**Screening crystals that contain sulfur by effective electron mass**

Among 10 crystals that contain sulfur, we seek one whose effective electron mass is 0.296 mₑ, to within 0.008 mₑ. Runs in PySCF with LDA give the effective electron mass candidate by candidate. All structures were relaxed with r2SCAN before these calculations.

The table lists the band gap of every candidate, taken from earlier calculations.

```
candidate     structure  band gap (eV)
ZrSO       half-Heusler            1.0
Ag3PS3              R3c            1.1
AlAuS2         P6_3/mmc            1.5
GaTlS2           I4/mcm            0.4
LiAlS2         P6_3/mmc            1.8
Pb4TeSeS2          Fmm2            0.4
SrCa2S3           P-3m1            2.4
CdPbS2             P3m1            1.0
AlCdS2Cl           P2/m            1.0
Ag6AsPS6             R3            1.0
```

Among crystals that contain sulfur, earlier results show that a larger band gap mostly goes with a larger effective electron mass. This guides the choice.

The candidate Pb4TeSeS2 goes first and gives 0.124 mₑ. The result falls short of the target. We move to a larger band gap and pick AlAuS2 (1.5 eV), which gives 0.293 mₑ. This is the crystal sought. The search takes two runs in all.